We have been determining, by calculation with LDA in SIESTA 5.4.2, which biaxial strain in the (001) plane gives Zn2Si (antifluorite) an in-plane stress of 1.487 GPa to within 0.070 GPa. The calculations could only be carried out at -2, -1, +1 and +2 %, so the answer has to be read from these settings.

We began at -1 % and obtained -1.062 GPa.

The value obtained so far was too low, and since more stretching needs more tensile stress, the search moved to +1 %, which gave 1.258 GPa.

The last step went in the right direction but not far enough, so we continued further to +2 %, which gave 1.442 GPa.

Since this is within the tolerance, the search was complete.